Target: a transverse speed of sound of 2.020 km/s, within 0.100 km/s. The candidates are 14 crystals of space group P3m1. Their transverse speed of sound is calculated one by one with PET-OMat-S in UPET 0.3.1. Earlier calculations give the volume per atom of each candidate. The table lists them.

```
candidate,volume per atom (Å³)
Ti3Cr3Al2C4,11.5
HfMoN,13.8
Zn5CdSe2S4,22.3
InCuAgPd,17.3
Si14GeC,19.3
ZrHf3Mn8,14.1
AlCoAg,14.5
Zn3HgSeS3,22.7
GaIn2P3,24.6
TiVCN,9.5
AlGa2AsN2,15.0
MgZn5Te3Se3,27.2
Y3Sc2GaN6,12.8
Sc2CS,20.1
```

The candidates are crystals of space group P3m1. For such crystals of space group P3m1, earlier results link a larger volume per atom with a lower transverse speed of sound in most cases. The choice relies on this link. AlGa2AsN2 is calculated first. Its transverse speed of sound is 3.369 km/s. The result is too high. Next comes Sc2CS, with a larger volume per atom of 20.1 Å³. Its value is 2.921 km/s. That is too high. The next candidate has a larger volume per atom. It is GaIn2P3, with a volume per atom of 24.6 Å³. It gives 2.791 km/s. This lies above the target. The search moves to a larger volume per atom. The candidate is MgZn5Te3Se3 (27.2 Å³), and it gives 2.023 km/s. This is the crystal sought. The search is complete.